This study searches 8 crystals that contain cadmium for a volume per atom of 16.0 Å³ within 0.7 Å³. Each candidate is evaluated in turn with MACE-MPA-0 as implemented in MACE.

The candidates and their known values of the mean atomic mass are given in the following table.

\begin{tabular}{lr}
\hline
candidate & mean atomic mass (u) \\
\hline
ZnCdSeO (I2\_12\_12\_1) & 68 \\
Ga4CdSnO8 (F-43m) & 46 \\
Cd2BiTe6N (P31m) & 121 \\
CdPbTe2 (C2/m) & 144 \\
CdBi2O6 (Pmn2\_1) & 70 \\
SrCd4S5 (R-3m) & 70 \\
CdGeO3 (R-3c) & 47 \\
V2MnCdO7 (C2) & 35 \\
\hline
\end{tabular}

In the case of crystals that contain cadmium, earlier work shows that a higher mean atomic mass is largely associated with a larger volume per atom, and the search is steered accordingly. The search starts with Cd2BiTe6N, yielding 29.5 Å³. As this exceeds the target, a crystal with a lower mean atomic mass is chosen next: CdGeO3, with 47 u, which gives 10.8 Å³. A linear estimate from the last two results suggests that the target corresponds to a mean atomic mass near 68 u. The nearest remaining candidate is ZnCdSeO, with 68 u, which yields 19.5 Å³. On the basis of the results obtained and the rule guiding the search, the sought crystal is expected to have a mean atomic mass between 47 u and 68 u. None of the remaining untested candidates falls within this interval, and the search therefore ends without a match after three runs. The closest result was obtained for ZnCdSeO, at 19.5 Å³.